### Among crystals that contain cadmium, one with the right maximum zone-centre phonon frequency without LO shift

Among 9 crystals that contain cadmium, we look for one whose maximum zone-centre phonon frequency without LO shift is 1165 cm⁻¹, give or take 20 cm⁻¹, using MACE-MPA-0 in MACE to calculate one candidate after another. Earlier calculations give the mean nearest-neighbour distance of each candidate, as listed below.

| candidate | mean nearest-neighbour distance (Å) |
|---|---|
| Al2CdBi2 (Cmmm) | 2.9188 |
| CdSiTeC (P3m1) | 2.1223 |
| HfCd2SnO6 (P4/mmm) | 2.1674 |
| La6InCdC2 (P4/mmm) | 2.7991 |
| Y2CdSe4 (spinel) | 2.7661 |
| HfCdB2O6 (R-3) | 1.5553 |
| CdPbO3 (cubic perovskite) | 2.2711 |
| Cd2Pb2SeS3 (P3m1) | 2.6951 |
| Cd2BiAsTe6 (P31m) | 2.8759 |

The search is guided by earlier results for crystals that contain cadmium, in which a larger mean nearest-neighbour distance usually came with a lower maximum zone-centre phonon frequency without LO shift.

The first candidate is Cd2Pb2SeS3, with a maximum zone-centre phonon frequency without LO shift of 272 cm⁻¹. The result lies below the target. We move to a crystal with a smaller mean nearest-neighbour distance, CdSiTeC (2.1223 Å), and get 650 cm⁻¹. That is too low, so the next candidate should have a smaller mean nearest-neighbour distance: HfCdB2O6, at 1.5553 Å. It gives 1167 cm⁻¹. The value lies within the tolerance, which makes this crystal the answer to the search.